# Looking among point defects in crystals that contain arsenic for a set change in volume per atom

Which of 9 point defects in crystals that contain arsenic has a change in volume per atom of -2.107 %, to within 0.200 %? The change in volume per atom is calculated with PBE in GPAW 26.7.0, one candidate at a time. Each candidate has a known distance to the site's neighbours from earlier calculations. They are as follows.

```
candidate	crystal structure	defect	mean distance to neighbours (Å)
ZnGeAs2	I-42d	S-doped, cell of 32 atoms	2.485
CaFe2As2	I4/mmm	25% Ru	2.402
AlIn2AsP2	P3m1	Zn-doped, +1.5% biaxial strain in the (0001) plane, cell of 24 atoms	2.496
Al3Ga3As4P2	P3m1	11.1% Si	2.374
Ga3BAs4	P-43m	C-doped, cell of 32 atoms	1.613
GaBAs2	P-4m2	Si-doped, cell of 32 atoms	2.439
Al4Ga2As5P	P3m1	6.25% Be	2.305
RuAs2	Pnnm	Ir-doped, cell of 24 atoms	2.509
Zr2As3P	Pm	25% Hf	2.824
```

Among point defects in crystals that contain arsenic, a larger distance to the site's neighbours has mostly gone with a larger change in volume per atom in earlier results. The search uses this as a guide, within point defects in crystals that contain arsenic.

Si-doped GaBAs2 is calculated first and gives 3.025 %. Too high. The next candidate should have a smaller distance to the site's neighbours, so C-doped Ga3BAs4 (1.613 Å) is tried. It gives -3.823 %. Too low. The next candidate should have a larger distance to the site's neighbours, so Al4Ga2As5P with 6.25% Be (2.305 Å) is tried. It gives -1.188 %. The search has come to an end with no match for -2.107 %. Judging by the results and the rule behind the search, the distance to the site's neighbours ought to be between 1.613 Å and 2.305 Å. None of the untried candidates sits in that band. Of those tried, Al4Ga2As5P with 6.25% Be was nearest, with -1.188 %.